Which pressure gives MgZnPbS3 (Imm2) a density of 5.826 g/cm³, to within 0.030 g/cm³? MACE-MPA-0+D3(BJ) runs in MACE settle this. Only the settings 0, 2, 4 and 6 GPa are available for runs.

A first run at 0 GPa yields 5.476 g/cm³. So far the value is too low, and pressure raises the density. Hence the next run uses 4 GPa. Result: 5.773 g/cm³. The step helped but did not reach the target. A run further on, at 6 GPa, yields 5.906 g/cm³. No setting meets the target. 4 GPa and 6 GPa are neighbours whose results bracket 5.826 g/cm³, but neither lies within the tolerance. The closer is 4 GPa, with 5.773 g/cm³. A straight line between the two reaches 5.826 g/cm³ at about 4.8 GPa.